The question here is which of the 13 crystals that contain zinc comes to a formation energy of −0.80 eV/atom, to within 0.05 eV/atom. Calculations are done one candidate at a time, with HSE06 in the unnamed plane-wave code.

The table below lists the mean nearest-neighbour distance of each candidate, taken from earlier calculations.

| candidate | structure | mean nearest-neighbour distance (Å) |
|---|---|---|
| ZnSnSb2 | I-42d | 2.7031 |
| Ba3ZnP2O | P4/mmm | 2.4860 |
| Zn2CdO3 | Cmc2_1 | 2.0126 |
| ZnSiP2 | I-42d | 2.2855 |
| Zn2Ge3 | C2/m | 2.6135 |
| Mg2ZnCdO4 | P3m1 | 1.9925 |
| ZnCd5O6 | P31m | 2.1033 |
| ZnBeTeSe | I-4m2 | 2.3778 |
| ZnSnP2 | I-42d | 2.4278 |
| ZnSnSbP | Cc | 2.4982 |
| Zn2Sn2Sb3P | C2 | 2.5384 |
| Zn3HgS4 | P3m1 | 2.3687 |
| Zn2Sn2SbP3 | C2 | 2.4618 |

Among crystals that contain zinc, a larger mean nearest-neighbour distance has mostly gone with a higher formation energy in earlier results. The search used this as a guide. First candidate: ZnBeTeSe, −0.67 eV/atom. As the result exceeds the target, the next candidate has a smaller mean nearest-neighbour distance. Zn3HgS4 (2.3687 Å) yields −0.77 eV/atom. As this is close enough to the target of −0.80 eV/atom, no further crystals were examined.